We look for the biaxial strain in the (001) plane that brings the volume per atom of LaAlO3 (cubic perovskite) to 10.41 Å³, within 0.02 Å³, using PBEsol calculations in VASP 6.6.1. We can compute the crystal only at -2.25, -1.5, -0.75 and 0 %.

The first run, at 0 %, gives 10.73 Å³. So far the result is too high, and physics points the way: stretching a crystal usually gives it more volume. The search therefore tries -0.75 % and obtains 10.62 Å³.

Drawing a straight line through the two latest points puts the target near -2.18 %. At -2.25 %, the nearest setting we can use, the value is 10.42 Å³. This result lies close enough to the target of 10.41 Å³, and the search ends after three runs.

Every run mentioned so far appears in the table below, listed in the order it took place.

| strain (%) | volume per atom (Å³) |
|---|---|
| 0 | 10.73 |
| -0.75 | 10.62 |
| -2.25 | 10.42 |